# Search over biaxial strain in its plane for the maximum zone-centre phonon frequency without LO shift of CrCl3 (single layer)

Target: a maximum zone-centre phonon frequency without LO shift of 391.84 cm⁻¹ for CrCl3 (single layer), to within 1.00 cm⁻¹. Variable: biaxial strain in its plane. Calculations: PBEsol, GPAW. Calculations are available only at -1.5, 0, +1.5 and +3 %.

Starting at +1.5 %, the value obtained is 376.39 cm⁻¹. The value falls short of the target. One run does not show which way to go, so the next is at 0 %, giving 383.90 cm⁻¹. A straight line through the last two runs reaches the target at about -1.6 %. The nearest available setting is -1.5 %, which gives 391.39 cm⁻¹. The deviation from the target 391.84 cm⁻¹ is within the tolerance, so the search stops here.

The table below gives every run in chronological order.

```
strain (%),"max. phonon at Γ, no LO shift (cm⁻¹)"
1.5,376.39
0,383.90
-1.5,391.39
```